**Searching crystals of space group P4/mmm for a given density**

Here the task is to find, among 11 crystals of space group P4/mmm, a crystal whose density is 6.5 g/cm³, with a tolerance of 0.2 g/cm³. Each candidate is calculated separately with WC, running SIESTA. Each candidate comes with a known mean atomic mass, given in this table.

```
candidate  mean atomic mass (u)
KSrNb2O6                   40.9
LaYN2                      64.0
Y2ZnRh                     86.5
In4CuAu                   120.0
CoSi                       43.5
Ca2ZrSnO6                  38.6
BaCaNb2O6                  45.9
Ba2NbFeO6                  51.9
Ti2NiMo                    62.6
Na2TiCrO6                  24.2
PtRu                      148.1
```

Earlier results for crystals of space group P4/mmm show that those with a higher mean atomic mass mostly have a higher density. I use this to guide my choice.

My first choice is In4CuAu, with a result of 8.9 g/cm³. The result is too high. The next candidate should have a lower mean atomic mass, so I take Y2ZnRh, with 86.5 u, and obtain 7.0 g/cm³. Drawing a straight line through the two latest points, I expect the target at a mean atomic mass of about 77.7 u. I take LaYN2, at 64.0 u, the nearest one left, and obtain 6.4 g/cm³. This is close enough to the target of 6.5 g/cm³, so I stop here with this crystal after three runs.